# The pressure that gives Ta2C (CdI2 type) a chosen elastic constant C13

The target is an elastic constant C13 of 169.73 GPa for Ta2C (CdI2 type), with a tolerance of 2.00 GPa. The setting varied is the pressure. Each run uses PET-OMAD-S in UPET. Only the settings 0, 3, 6 and 9 GPa were available for the runs.

At 0 GPa, the calculation yields 148.53 GPa. Since the first setting lies at one end of the range, a result that is too low leaves only one side open. The search moves to 3 GPa. This run gives 158.84 GPa. By a linear estimate, the target lies at roughly 6.2 GPa. The run is made at 6 GPa, the nearest available setting. It returns 169.72 GPa. This value meets the target of 169.73 GPa within the tolerance. The search is complete.

The following table repeats each run from the text above in sequence.

\begin{tabular}{lr}
\hline
pressure (GPa) & C13 (GPa) \\
\hline
0 & 148.53 \\
3 & 158.84 \\
6 & 169.72 \\
\hline
\end{tabular}